We look among 12 crystals of space group R3m for one with a Debye temperature of 257 K, to within 20 K. Each candidate is calculated separately with PET-MAD-S 1.6 in UPET.

The volumes per atom of the candidates, known from earlier calculations, are as follows:

```
candidate   volume per atom (Å³)
CdHgTeSe                  32.283
Y2PdPtBi2                 24.921
Al5B2As5P2                19.634
NaAsNF                    12.847
CsKICl                    42.977
ZrHf4CN4                  11.922
TiMoCN                    10.017
ScAl2GaN4                  9.293
TiWGeC                    13.357
MoGeC2                    12.458
NaAgIBr                   28.102
GaIn6As5N2                23.598
```

Among crystals of space group R3m, a larger volume per atom has mostly gone with a lower Debye temperature in earlier results, and this guides which candidate to try next.

Starting with CdHgTeSe, we obtain 143 K.

The result falls short, so we pick Y2PdPtBi2, with a smaller volume per atom of 24.921 Å³. Its result is 221 K.

The last two results, joined by a straight line, indicate a volume per atom of about 21.523 Å³. The next candidate is therefore Al5B2As5P2, whose volume per atom of 19.634 Å³ is closest, and the calculation gives 468 K.

A straight line through the last two results suggests a volume per atom near 24.150 Å³. GaIn6As5N2, at 23.598 Å³, is the nearest remaining candidate and yields 261 K.

That result is within the tolerance, so this crystal is the one sought.